Using rigid-ion Morse in LAMMPS, we calculate the density of 14 crystals of space group C2/m one after the other until one of them comes within 0.07 g/cm³ of 5.79 g/cm³.

For every candidate we already know the mean atomic mass, as listed below.

```
candidate,mean atomic mass (u)
Ba4ZrSnO8,63
Ti3GeO8,29
Sr3Ca2O5,42
ZrTiZn2O6,37
Mg2ZnO3,27
MgZnGeO4,32
SnO2,50
Li2TiCoO4,23
Li2MgGeO4,22
Ba2Sn3O8,58
Mg5Zn2O7,26
CaZnO2,34
Sr2ZrSnO6,48
Mg2TiGeO6,27
```

Earlier results suggest a useful rule for crystals of space group C2/m: those with a higher mean atomic mass mostly have a higher density. The search followed this rule. Our first candidate, Ba2Sn3O8, gives a density of 5.93 g/cm³. The result is above the target. We therefore pick SnO2, whose mean atomic mass is lower at 50 u, and obtain 5.98 g/cm³. Against expectation, SnO2 took us further from the target. The mean atomic mass is clearly not the only factor, so we keep searching. Since the value is too high, the next choice is Sr2ZrSnO6, with a lower mean atomic mass of 48 u. Its result is 5.81 g/cm³. Since this crystal meets the target, we stop here.